Pressure as a control on the change in volume per atom of ZrAl3 (I4/mmm)

The task was to find the pressure that brought the change in volume per atom of ZrAl3 (I4/mmm) to -1.94 %, within 0.20 %. Calculations were done with PET-OMat-S in UPET. The available runs covered 2, 4, 6 and 8 GPa and no other settings.

We started at 4 GPa, which gave -3.73 %.

Too low, with no direction known from one run: the next run was at 2 GPa and gave -1.94 %.

This met the target of -1.94 % within the tolerance after two runs in total.